A crystal with a band gap of 0.56 eV within 0.04 eV is sought among 11 crystals of space group Pm. The calculations, performed one candidate at a time, employ PBE+rVV10L in VASP. The crystal structures were relaxed beforehand with PBE+D3(BJ).

Known values of mean atomic mass for the candidates are given below.

```
candidate     mean atomic mass (u)
AlGaIn2Se2S2                    69
GaInSeS                         74
WMoSeS3                         76
NbInSe2S2                       72
CdSnO2                          66
Mo4Te2Se5S                      89
ZnSnO2                          54
MoSeS                           69
ZnSnF6                          37
Bi2Sb2Te3Se3                   128
Hf2TeSe2S                      112
```

For crystals of space group Pm, prior data suggest that the mean atomic mass and the band gap move in opposite directions: a higher mean atomic mass mostly coincides with a smaller band gap. This relation is used to guide the search.

1. We begin with AlGaIn2Se2S2, for which the band gap comes out as 0.96 eV.
2. With the result too high, Mo4Te2Se5S is selected for its higher mean atomic mass (89 u). Its calculated value is 0.45 eV.
3. From a straight line through the last two results, a mean atomic mass of about 85 u is expected to meet the target. The remaining candidate nearest to this is WMoSeS3, at 76 u, giving 0.75 eV.

After three runs, no crystal satisfying the criterion was identified. The closest result is 0.45 eV for Mo4Te2Se5S. According to the guiding rule and the data collected, the sought crystal should exhibit a mean atomic mass between 76 u and 89 u, and none of the candidates not yet examined lies there.